Which pressure puts the Fermi velocity of CsO2 (I4/mmm) at 1.16 ×10⁵ m/s, within 0.01 ×10⁵ m/s? Calculations with rSCAN in Quantum ESPRESSO 7.5 settle it. The crystal structures used here were relaxed with r2SCAN first. Runs are only available at 0, 2, 4 and 6 GPa.

The first run, at 0 GPa, gives 0.94 ×10⁵ m/s. Since the starting run used an extreme setting and fell short, everything left lies on one side of it. 2 GPa is next and gives 1.03 ×10⁵ m/s. Drawing a straight line through the last two results gives about 4.9 GPa. At 4 GPa, the closest setting, the result is 1.10 ×10⁵ m/s. A straight line through the last two runs reaches the target at about 5.7 GPa. The nearest available setting is 6 GPa, which gives 1.15 ×10⁵ m/s. That is within the tolerance, so the search stops here.

For reference, here are all the runs in the order they were made.

| pressure (GPa) | mean Fermi velocity (×10⁵ m/s) |
|---|---|
| 0 | 0.94 |
| 2 | 1.03 |
| 4 | 1.10 |
| 6 | 1.15 |